At which biaxial strain in its plane does the mean nearest-neighbour distance of GeSn3Se7S (single layer) come to 2.621 Å, within 0.001 Å? This is answered by PBEsol calculations carried out in VASP 6.6.1. Only -1, 0, +1 and +2 % are supported as settings for new runs.

Starting at +2 %, the result is 2.631 Å. It is known that stretching a crystal usually moves its atoms apart. With the current value too high, 0 % was therefore chosen next, and 2.611 Å was obtained. The linear estimate based on the last two runs is +1.0 %. Taking the nearest available setting, +1 %, yields 2.621 Å. This is within the tolerance, and the search ends.